Using PBEsol in SIESTA 5.4.2, the minimum direct gap is calculated for candidates from a set of 9 films with (11-20) faces that contain tellurium, one after another, until one reaches 1.3 eV within 0.1 eV. From earlier calculations, the mean nearest-neighbour distance is known for every candidate. The values are shown below.

| candidate | crystal structure | film | mean nearest-neighbour distance (Å) |
|---|---|---|---|
| CdHgTeS(11-20) | P3m1 | 8.7 Å | 2.5801 |
| NaScTeS(11-20) | R3m | 6.0 Å | 2.6339 |
| GaCuTe2(11-20) | R-3m | 4.0 Å | 2.5032 |
| PtTeSe(11-20) | P3m1 | 3.9 Å | 2.5393 |
| CdSnTeSe(11-20) | R3m | 6.4 Å | 2.7533 |
| In2Te3(11-20) | R-3m | 4.3 Å | 2.8074 |
| HgZnTe2(11-20) | P3m1 | 4.5 Å | 2.6369 |
| MgCdTe2(11-20) | R3m | 9.3 Å | 2.7779 |
| InCuTeS(11-20) | R3m | 8.4 Å | 2.4164 |

Earlier results for films with (11-20) faces that contain tellurium show that those with a larger mean nearest-neighbour distance mostly have a larger minimum direct gap. This guides the choice of candidates.

The first calculation is made for PtTeSe(11-20) and yields 0.8 eV.

This is too low, so the next candidate should have a larger mean nearest-neighbour distance: HgZnTe2(11-20), with 2.6369 Å. It gives 2.5 eV.

A straight line through the last two results places the target at a mean nearest-neighbour distance of about 2.5680 Å. Of the remaining candidates, CdHgTeS(11-20) comes nearest, with 2.5801 Å, and it gives 1.2 eV.

This crystal meets the target of 1.3 eV within the tolerance, and the search ends after three runs.